Screening crystals of four elements by minimum direct gap

We have 8 crystals of four elements. We want one whose minimum direct gap is 0.640 eV, give or take 0.100 eV. Candidates are calculated one by one with HSE06 in VASP 6.6.1. Structural relaxation was done first, with PBEsol, not with the method used for the values here.

The known values of mean atomic mass for the candidates are as follows.

| candidate | mean atomic mass (u) |
|---|---|
| Al3In5As4P4 (Cm) | 67.4 |
| SrCaSn2O6 (Fm-3m) | 46.1 |
| GaInSbAs (R3m) | 95.3 |
| Ca2TiPbO6 (Fm-3m) | 43.1 |
| Y2ScAlN4 (P-42m) | 38.2 |
| Pb3TeSeS (I4mm) | 143.4 |
| Na2CaZrS4 (Pc) | 38.2 |
| ScAl2InO6 (R3) | 31.0 |

For crystals of four elements, earlier results link mean atomic mass and minimum direct gap. Where the mean atomic mass is higher, the minimum direct gap is mostly smaller. That steers the search.

We begin with Na2CaZrS4. It gives 2.750 eV. That is too high. So we pick a crystal with a higher mean atomic mass: GaInSbAs, whose mean atomic mass is 95.3 u. It gives 0.580 eV. So this crystal is the one sought. We stop here.